# Search among crystals that contain lutetium for a wanted elastic constant C11

The task was to find which of 11 crystals that contain lutetium had an elastic constant C11 of 82 GPa, within 10 GPa. The elastic constant C11 was calculated with PBEsol in VASP 6.6.1 for one candidate at a time. Earlier calculations had given the formation energy for every candidate. The values were as follows.

| candidate | structure | formation energy (eV/atom) |
|---|---|---|
| LuAlN2 | P4/mmm | −1.4054 |
| LuZrN2 | R-3m | −1.9939 |
| LuNi2Ge2 | I4/mmm | −0.6894 |
| LuHg | CsCl type | −0.5392 |
| LuYMgAl | F-43m | −0.2709 |
| LuOs2Si2 | I4/mmm | −0.6955 |
| Lu2ScInN4 | I-4m2 | −1.4210 |
| LiLuCu2 | Heusler | −0.0604 |
| LuTe | rock salt | −1.1436 |
| LuYScAlO6 | R3 | −3.4263 |
| LuYO3 | P-3m1 | −3.7016 |

The choice of the next candidate followed earlier results for crystals that contain lutetium, in which a higher formation energy was mostly accompanied by a lower elastic constant C11.

LuYScAlO6 was taken first, and its elastic constant C11 came out at 318 GPa.

Since the value was too high, the next candidate had a higher formation energy. This was LuAlN2, with a formation energy of −1.4054 eV/atom, and it gave 437 GPa.

Against expectation from the rule of thumb, the value for LuAlN2 moved away from the target, so other factors besides formation energy played a part. The search was continued. Because the last result was too high, LuYMgAl, with a higher formation energy of −0.2709 eV/atom, was calculated next and gave 82 GPa.

This was the crystal in question, found after three runs.